## Maximum zone-centre phonon frequency without LO shift of In2AsP (P-4m2) as a function of pressure

We want to know the pressure at which In2AsP (P-4m2) has a maximum zone-centre phonon frequency without LO shift of 309.50 cm⁻¹, to within 1.00 cm⁻¹. The runs below were done with PBEsol in GPAW 26.7.0. Calculations are available only at the following settings: 0, 0.5, 1 and 2 GPa.

We start at 2 GPa, which gives 312.42 cm⁻¹.
The first run was made at an extreme setting, and the result was above the target. Only one side of the range is left to try. With 1 GPa the value is 305.72 cm⁻¹.
The search ends without a match. Between 1 GPa and 2 GPa the result crosses 309.50 cm⁻¹, yet both miss the tolerance. 2 GPa comes closest, giving 312.42 cm⁻¹. By linear interpolation, the target would be reached near 1.56 GPa.